The question was which of 10 crystals of space group R-3m that contain nitrogen had a mean nearest-neighbour distance of 2.08 Å, within 0.03 Å. I calculated the mean nearest-neighbour distance for one candidate at a time with AM05 in SIESTA.

The mean atomic mass of each candidate was already known and is listed below.

```
candidate  mean atomic mass (u)
Y2In3N5                   59.23
ScGaN2                    35.67
Y2Ga3N5                   45.70
Al4InN5                   29.28
ScInN2                    46.95
CaCN2                     20.03
SrZrN2                    51.71
MgSiN2                    20.10
Zr2Ti3N5                  39.61
CdCN2                     38.11
```

Among crystals of space group R-3m that contain nitrogen, earlier results showed mean atomic mass and mean nearest-neighbour distance mostly rising together: a higher mean atomic mass usually meant a larger mean nearest-neighbour distance. This guided the choice.

I started with MgSiN2, which gave 1.99 Å.

Since the value was too low, I went for Al4InN5, with a higher mean atomic mass of 29.28 u. It came out at 2.07 Å.

That matched the target of 2.08 Å within the tolerance, which made this crystal the answer.